Candidates from a set of 10 crystals that contain titanium are calculated in turn, with PBE in the unnamed code, until one has a volume per atom within 0.2 Å³ of 17.0 Å³.

The table gives the known mean atomic mass for every candidate.

| candidate | mean atomic mass (u) |
|---|---|
| Ti3W (Cu3Au type) | 82 |
| TiSi5 (P-6m2) | 31 |
| TiSi2 (C2/m) | 35 |
| Ti3SnO8 (Immm) | 33 |
| TiMoSi4 (Amm2) | 43 |
| Hf2Ti2Ge3 (P-6m2) | 96 |
| Ti5W (P-6m2) | 71 |
| Ti2MoGe6 (Fmmm) | 70 |
| TiC (WC type) | 30 |
| TiH4 (Im-3m) | 10 |

Earlier results for crystals that contain titanium show that those with a higher mean atomic mass mostly have a larger volume per atom. This guides the choice. Starting with TiSi2, the result is 14.8 Å³. This is too low, so a crystal with a higher mean atomic mass is next: TiMoSi4, with 43 u. It gives 14.3 Å³. The rule of thumb fails for TiMoSi4, whose result moved away from the target. The mean atomic mass is therefore only a partial guide, and the search continues. A value below the target calls for a higher mean atomic mass. The choice is Ti5W, whose mean atomic mass is 71 u, and its result is 17.0 Å³. The target was 17.0 Å³. This crystal meets it within the tolerance, so the search stops here.